For CsPbBr3 (cubic perovskite), the aim is to find the biaxial strain in the (111) plane at which the volume per atom comes to 43.76 Å³, within 0.06 Å³, using PBE calculations in ABINIT 10.8.3. Only the settings -2, -1, 0, +1 and +2 % were available for the runs.

First, 0 % is tried, giving 43.43 Å³. It is known that stretching a crystal usually gives it more volume. With the present value too low, the next run therefore uses +2 %, which yields 44.05 Å³. Drawing a straight line through the last two results puts the target at about +1.1 %, so the next run is at +1 %, the nearest setting available. It gives 43.74 Å³. With this value inside the tolerance, the search is complete after three runs.